### Screening crystals of space group P3m1 that contain sulfur for a chosen minimum direct gap

Task: find which of 11 crystals of space group P3m1 that contain sulfur had a minimum direct gap of 0.575 eV, within 0.070 eV. The minimum direct gap was calculated with PBEsol+D3 in SIESTA, one candidate at a time. Earlier calculations had given the formation energy for every candidate. These values are listed below.

```
candidate   formation energy (eV/atom)
Ga4TeSe2S                        -0.53
CdHgSeS                          -0.47
MgZn3Se2S2                       -0.90
Zn4TeS3                          -0.71
Zn2SeS                           -0.66
Mg4TeS3                          -1.33
MgZnCdS3                         -1.00
Mg2SeS                           -1.37
Al4Te2SeS                        -0.50
Ga4Te2SeS                        -0.44
Cd2SeS                           -0.61
```

Guide for the choice: in earlier results for crystals of space group P3m1 that contain sulfur, those with a higher formation energy mostly had a smaller minimum direct gap. Started with Mg2SeS, which gave 2.849 eV. Above target, so the search went to CdHgSeS, whose formation energy of -0.47 eV/atom is higher. Result: 0.189 eV. Fitting a straight line to the last two results pointed to a formation energy of about -0.60 eV/atom. Next was Cd2SeS, with -0.61 eV/atom, the nearest available. Result: 0.852 eV. Linear estimate from the last two results: target at a formation energy of about -0.55 eV/atom. Closest remaining candidate was Ga4TeSe2S (-0.53 eV/atom). Result: 0.587 eV. Its result lay within the tolerance, so this was the crystal looked for. The search ended after four runs.